For CoNiSiGe (Pm), the mean nearest-neighbour distance depends on biaxial strain in the (001) plane. Which value gives 2.312 Å, within 0.001 Å? PET-OMat-S calculations in UPET decide. Each run must use one of the listed settings. These are -1, 0, +1 and +2 %.

We start at +2 %. The result is 2.326 Å. Here the result is too high. It is known that stretching a crystal usually moves its atoms apart. Following this, we try +1 %. It yields 2.319 Å. Draw a straight line through the last two results. It hits the target at about 0.0 %. We run the nearest setting, 0 %, and get 2.312 Å. Close enough. The target of 2.312 Å is reached, and the search ends after three runs.